To find which of 11 crystals that contain selenium reached a longitudinal speed of sound of 5.751 km/s, within 0.070 km/s, candidates were calculated singly with HISS in the unnamed code. Previous calculations supplied the starting point, namely the volume per atom of each candidate, listed here.

```
candidate           volume per atom (Å³)
LiGaSe2 (I-42d)                     23.0
Al2Cu2SeS3 (C2)                     19.3
MgAg2SiSe4 (I-42m)                  25.1
LiGa2AgSe4 (I-4)                    23.9
MgCu2SiSe4 (I-42m)                  22.0
Cd2SeO (P-4m2)                      21.1
Zn2SeO (P-4m2)                      16.3
MgCuAgSiSe4 (I-4)                   23.5
Mg2AlAgSe4 (I-42m)                  25.4
Li2Al2SeS3 (C2)                     20.4
Ga2CuAgTe2SeS (P1)                  25.1
```

Among crystals that contain selenium, a larger volume per atom had mostly gone together with a lower longitudinal speed of sound in earlier results. The search made use of this.

The first candidate was Mg2AlAgSe4, with a longitudinal speed of sound of 4.420 km/s. That was too low, so the next candidate had a smaller volume per atom: Li2Al2SeS3, with 20.4 Å³. It gave 5.736 km/s. This was the crystal in question, since its value lay within the tolerance of the target.